Finding the strain along [001] under uniaxial stress at which the mean nearest-neighbour distance of ScAlN2 (C2/m) is 2.085 Å, within 0.001 Å, took several PBEsol calculations in the unnamed plane-wave code, which I describe below. Bear in mind that the calculations can be set up at -3, -2, -1 and 0 % and at no other settings.

The first run, at 0 %, gave 2.093 Å.

The value so far was too high, and since stretching a crystal usually moves its atoms apart, the next setting had to lie on the side that corrects this. I chose -2 %, which gave 2.085 Å.

Since this lies within the tolerance, the search was complete after two runs.